Target: a minimum direct gap of 2.4 eV, within 0.1 eV, among 11 crystals of space group Cm that contain oxygen. Candidates are calculated sequentially with r2SCAN in GPAW.

Values of formation energy from earlier calculations are available for all candidates:

| candidate | formation energy (eV/atom) |
|---|---|
| Sc2HfGeO7 | -3.21 |
| LuNb2AlO8 | -3.17 |
| Ta2Nb4O15 | -2.93 |
| Sc2TiGeO7 | -3.16 |
| Hf2GeSnO8 | -2.67 |
| MgVAsO6 | -2.11 |
| LuScTa2O8 | -3.44 |
| Hf3Ti3N4O6 | -2.75 |
| Mg2SiSnO6 | -2.50 |
| Mg2GeSnO4 | -1.82 |
| Sc2SiGeO7 | -3.07 |

The search draws on a trend seen in earlier results for crystals of space group Cm that contain oxygen, where a higher formation energy mostly comes with a smaller minimum direct gap.

For the first candidate, Ta2Nb4O15, the result is 3.2 eV. Too high. The next choice is Hf2GeSnO8, whose formation energy of -2.67 eV/atom is higher, and it yields 3.4 eV. Against the rule of thumb, Hf2GeSnO8 takes the value further from the target. Clearly the formation energy is not all that matters, and the search goes on. As the value exceeds the target, a crystal with a higher formation energy is chosen next. This is Mg2SiSnO6, at -2.50 eV/atom, and the result is 3.1 eV. Linear estimate for the formation energy at the target: about -2.10 eV/atom. Nearest remaining candidate: MgVAsO6, at -2.11 eV/atom, giving 2.6 eV. From the last two results, a linear estimate places the target at about -1.95 eV/atom in formation energy. Among those left, Mg2GeSnO4 is nearest, with -1.82 eV/atom, and returns 2.4 eV. That matches the target within the tolerance, and the search stops.